At which pressure does the lattice parameter c of Sr2ZnPdSi6 (Cm) reach 8.38 Å? We allow a tolerance of 0.02 Å and find the answer with PBE calculations in GPAW. Before we look for an answer, keep in mind that calculations can only be run at a fixed set of settings, namely 0, 5, 10, 15 and 20 GPa.

We begin at 0 GPa. This first run gives 8.73 Å. Let us use what we know from physics. The current value is too high, and pressure usually shortens the lattice parameters. That points us toward 5 GPa, and the calculation gives 8.56 Å.

The last two runs define a straight line, and that line reaches the target near 10.3 GPa. The closest setting on offer is 10 GPa. It gives 8.43 Å. We moved in the right direction, but not far enough. So we go on to 15 GPa and get 8.32 Å. The search stops here with no match. A straight line between the results for 10 GPa and 15 GPa reaches 8.38 Å at about 12.3 GPa, but those two neighbouring settings are the nearest we can use, and neither result is within the tolerance. The closer one is 10 GPa, at 8.43 Å.